### Setting the share of S replaced by N to obtain a given lattice parameter a for Cu3SbS4 (I-42m)

Calculations with r2SCAN in the unnamed code locate the share of S replaced by N at which the lattice parameter a of Cu3SbS4 (I-42m) comes to 5.3744 Å, accepting a deviation of 0.0100 Å. We compute this quantity only at 0, 6.25, 12.5 and 25 %.

We start at 25 % and obtain 5.1473 Å. The search starts at one end of the range, where the value turns out too low. The remaining settings all lie on one side, and the run with 6.25 % returns 5.3144 Å. We continue in the same direction to 0 %, because the last step did not go far enough, and obtain 5.3707 Å. This run satisfies the tolerance and completes the search.